**Which of the crystals of space group R3m that contain sulfur has the wanted effective hole mass**

An effective hole mass of 0.173 mₑ, to within 0.020 mₑ, is wanted from among 8 crystals of space group R3m that contain sulfur. The effective hole mass is worked out in VASP 6.6.1 with PBEsol, one crystal at a time. Earlier calculations give the band gap of each candidate, as listed below.

| candidate | band gap (eV) |
|---|---|
| Cd8TeSe4S3 | 0.394 |
| CsRbSI3Br3 | 0.711 |
| Mg3Zn4HgS8 | 1.753 |
| Zn3HgSeS3 | 0.975 |
| Zn2Cd5Se6S | 0.558 |
| MgZn4Se4S | 1.375 |
| CuCSN | 2.115 |
| VCu3Se3S | 0.812 |

In earlier results for crystals of space group R3m that contain sulfur, the effective hole mass was mostly larger where the band gap was larger. This rule, limited to crystals of space group R3m that contain sulfur, informs the selection.

1. The search starts with MgZn4Se4S, whose effective hole mass comes out at 0.298 mₑ.
2. That is too high, so next comes a crystal with a smaller band gap: Zn3HgSeS3, at 0.975 eV. It gives 0.267 mₑ.
3. Since the value is too high, CsRbSI3Br3 is chosen for its smaller band gap of 0.711 eV. Its result is 0.839 mₑ.
4. Against the rule of thumb, CsRbSI3Br3 ends up further from the target. Clearly band gap is not the only factor. The search goes on. Since the value is too high, Cd8TeSe4S3 is chosen for its smaller band gap of 0.394 eV. Its result is 0.170 mₑ.

This crystal is the one sought. The search is complete after four runs.